Searching crystals of space group R-3m for a given Fermi velocity

Among 10 crystals of space group R-3m, we look for one with a Fermi velocity of 6.08 ×10⁵ m/s, to within 0.30 ×10⁵ m/s. Each candidate is calculated in turn, with PW91 in VASP. Before these calculations, the crystal structures were relaxed with a different method, PBE.

Here are the candidates with their known mean atomic mass:

<table>
<tr><th>candidate</th><th>mean atomic mass (u)</th></tr>
<tr><td>TiVC2</td><td>31</td></tr>
<tr><td>Hg2TeSe</td><td>152</td></tr>
<tr><td>AgAu</td><td>152</td></tr>
<tr><td>NbVC2</td><td>42</td></tr>
<tr><td>HfNbC2</td><td>74</td></tr>
<tr><td>TiMoC2</td><td>42</td></tr>
<tr><td>InBi</td><td>162</td></tr>
<tr><td>CuPt</td><td>129</td></tr>
<tr><td>TaNbC2</td><td>74</td></tr>
<tr><td>Ti2C</td><td>36</td></tr>
</table>

Earlier results give a guide for crystals of space group R-3m: when the mean atomic mass is higher, the Fermi velocity is mostly higher as well.

1. The first candidate, Ti2C, comes out at 2.84 ×10⁵ m/s.
2. That is too low, so next we take a crystal with a higher mean atomic mass: HfNbC2, whose mean atomic mass is 74 u. It gives 6.19 ×10⁵ m/s.

This is the crystal we were looking for, found after two runs.